We searched 15 point defects in crystals that contain arsenic for one with a change in volume per atom of -1.0 % (within 0.2 %). Candidates were calculated one after another with PBEsol in the unnamed code.

The table below lists the distance to the site's neighbours of each candidate, taken from earlier calculations.

| candidate | crystal structure | defect | mean distance to neighbours (Å) |
|---|---|---|---|
| Ga2In6As7P | Pm | Te-doped, cell of 32 atoms | 2.8722 |
| Ga2SbAs | Pmm2 | 8.33% Sn | 2.6011 |
| In2SbAs | P3m1 | Bi-doped, cell of 36 atoms | 2.8537 |
| AlGa2As3 | Imm2 | Bi-doped, +0.75% biaxial strain in the (001) plane, cell of 30 atoms | 2.6585 |
| BaNi2As2O8 | R-3 | P-doped, cell of 52 atoms | 1.5599 |
| KHgAs | P6_3/mmc | 25% Sn | 2.6985 |
| Al2In3As5 | R3m | Hg-doped, cell of 40 atoms | 2.5904 |
| Ga5As3P2 | R3m | Sb-doped, cell of 40 atoms | 2.5553 |
| Al2AsP | P3m1 | Ga-doped, cell of 48 atoms | 2.4154 |
| Al3In3Sb5As | Pmm2 | Ga-doped, cell of 24 atoms | 2.5857 |
| NaZnAs | P4/nmm | Cu-doped, cell of 24 atoms | 2.5385 |
| Ga3In4AsP6 | Cm | Sn-doped, cell of 28 atoms | 2.6592 |
| Al4SbAs3 | P-42m | 6.25% Si, +1.5% biaxial strain in the (001) plane | 2.4700 |
| GaIn3Sb2As2 | Pm | Se-doped, cell of 32 atoms | 2.8793 |
| Al2In5Sb3As4 | R3m | Ga-doped, cell of 42 atoms | 2.6164 |

We used a trend from earlier results for point defects in crystals that contain arsenic: those with a larger distance to the site's neighbours mostly have a larger change in volume per atom.

We started with KHgAs with 25% Sn, which gave 4.9 %.

The value was above the target. We moved to a smaller distance to the site's neighbours and took P-doped BaNi2As2O8 (1.5599 Å), which gave -0.9 %.

This crystal met -1.0 %, which ended the search after two runs.